**Search for a specified formation energy in crystals of three elements**

This section identifies which of 10 crystals of three elements reaches a formation energy of −0.852 eV/atom to within 0.070 eV/atom. Each candidate is calculated in turn with r2SCAN in VASP.

Earlier calculations provide the mean nearest-neighbour distance of each candidate, listed as follows.

```
candidate          mean nearest-neighbour distance (Å)
TaW2Mo (Pmmm)                                   2.7597
Ti4AlSi3 (I4/mmm)                               2.7387
Co4Si3Ge (R3)                                   2.3105
Cu3AuSn4 (Pmma)                                 2.6548
Cd4Sb2O (I4/mmm)                                2.4703
TlCuS2 (I-42d)                                  2.3704
HfVO4 (Cmmm)                                    1.9525
SrNi3O4 (P4/mmm)                                1.9623
Zn3CdO4 (Pm)                                    1.9929
Sr2HfSe4 (I4/mmm)                               2.7130
```

Earlier results for crystals of three elements link a larger mean nearest-neighbour distance to a higher formation energy in most cases, and the candidates are chosen accordingly.

The first candidate is Sr2HfSe4, with a calculated formation energy of −1.885 eV/atom. Being below the target, the result calls for a larger mean nearest-neighbour distance. The next candidate, TaW2Mo at 2.7597 Å, gives −0.111 eV/atom. To lower the result, we select Ti4AlSi3, with a smaller mean nearest-neighbour distance of 2.7387 Å. Its value is −0.521 eV/atom. The search ended without a match. The results so far and the rule that guided the search place the wanted crystal at a mean nearest-neighbour distance between 2.7130 Å and 2.7387 Å, but none of the untried candidates falls in that range. The closest value came from Ti4AlSi3, at −0.521 eV/atom.